Sought is the one among 13 films that contain arsenic whose electron affinity equals 3.754 eV within 0.040 eV. Each candidate is calculated in turn with PBE using Quantum ESPRESSO. From earlier calculations, the band gap of every candidate is already known, as listed below.

| candidate | crystal structure | film | band gap (eV) |
|---|---|---|---|
| Ga2In2AsP3(11-20) | R3m | 10.2 Å | 1.00 |
| Al3B2As3P2(11-20) | R3m | 3.7 Å | 1.59 |
| Mg2Sn2BiAs3(11-20) | – | 9 Å, Bi at the surface | 0.35 |
| Al2GaAs2P(100) | I-4m2 | 8.0 Å | 1.13 |
| Ga4As3P(11-20) | R3m | 8.0 Å | 1.13 |
| AlGaAsN(11-20) | R3m | 5.4 Å | 0.29 |
| InAs(10-10) | wurtzite | 15.1 Å | 0.34 |
| CdHgAsI(11-20) | R3m | 9.2 Å | 1.16 |
| AlGa2InAs4(11-20) | R3m | 4.1 Å | 1.69 |
| Al3AsP2(010) | Imm2 | 5.9 Å | 0.23 |
| In2SbAs(11-20) | R3m | 9.1 Å | 0.67 |
| Ga4SbAs2P(010) | Cm | 4.1 Å | 1.43 |
| Al4GaSbAs4(11-20) | R3m | 4.1 Å | 1.74 |

Guiding the choice is a trend seen in earlier results for films that contain arsenic: a larger band gap mostly goes with a smaller electron affinity.

Starting with Al4GaSbAs4(11-20), the calculation gives 3.691 eV. With the value below the target, AlGa2InAs4(11-20) is tried next for its smaller band gap of 1.69 eV. The result is 3.609 eV. With AlGa2InAs4(11-20), the result moved away from the target, so factors other than the band gap play a part. The search goes on. Since the result is too low, the next candidate has a smaller band gap. Ga4SbAs2P(010), with 1.43 eV, gives 3.743 eV. Since the result falls within the tolerance of the target, this crystal is the answer and the search ends.